# Target Debye temperature of Pt (fcc): scan in share of Pt replaced by Au

Target: Debye temperature of Pt (fcc) equal to 146.65 K (tolerance 2.00 K). Varied: share of Pt replaced by Au. Method: PBEsol, VASP 6.6.1. The data set contains runs at 0, 25, 50, 75 and 100 % and at no other settings.

At 0 %, the first calculation yields 238.89 K. The search started at an end of the setting range. That run gave a value above the target, so the remaining candidates all lie on one side of it. 25 % is next and gives 235.07 K. Right direction, insufficient step. Next run at 50 %: 190.87 K.

From the last two points, a straight line predicts the target at about 75 %. Running at 75 %, the nearest available value, gives 151.45 K. The previous step was too small. Going further, to 100 %, gives 146.01 K. That lies within the tolerance, so no further runs are made. An exact value of 146.65 K corresponds, by interpolation, to about 97.1 %.